### Finding the biaxial strain in the (010) plane that gives In2Ge2O7 (C2/m) a target minimum direct gap

At which biaxial strain in the (010) plane does the minimum direct gap of In2Ge2O7 (C2/m) reach 1.69 eV, within 0.01 eV? Answered by PBE calculations in VASP. The settings are limited to 0, +1.2, +2.4 and +3.6 %.

At 0 % the result is 1.76 eV. Value too high at the extreme setting of the first run. That leaves settings on one side only. Next: +1.2 %, giving 1.69 eV. This is within tolerance, and the search ends after two runs.